### Finding a specified minimum optical phonon frequency among crystals of two elements

Aim of this experiment: find, among 16 crystals of two elements, one with a minimum optical phonon frequency of 97 cm⁻¹ (tolerance 10 cm⁻¹). Method: PBEsol in CP2K, one candidate after the other.

The following table gives, for each candidate, the bulk modulus as found in earlier calculations.

```
candidate,structure,bulk modulus (GPa)
Al2Ru,I4/mmm,173.4
NbAs,I4_1md,171.6
RhRu3,P-6m2,333.9
RhSn2,fluorite,100.4
SiPb3,P-4m2,34.1
PdPt,P4/mmm,253.6
PtS,P4_2/mmc,146.6
SiGe,Pmma,76.3
CdTe2,Pa-3,46.1
NbGe2,I4/mmm,147.6
Ge3C,P3m1,87.0
ZrCd2,cubic Laves,97.5
CeO2,fluorite,193.0
LuAl2,cubic Laves,87.7
Ga2Pt,antifluorite,129.9
Si5Sn,P3m1,75.8
```

To guide the choice, we rely on a trend seen in earlier results for crystals of two elements: where the bulk modulus is higher, the minimum optical phonon frequency is mostly higher as well.

We start with ZrCd2 and obtain a minimum optical phonon frequency of 11 cm⁻¹.

We are below the target and go to a higher bulk modulus: the calculation for NbAs, with a bulk modulus of 171.6 GPa, yields 148 cm⁻¹.

A straight line through the two latest points gives a bulk modulus of about 144.0 GPa. The nearest candidate left is PtS (146.6 GPa), which gives 106 cm⁻¹.

Hence this crystal is the one we set out to find, and the search ends.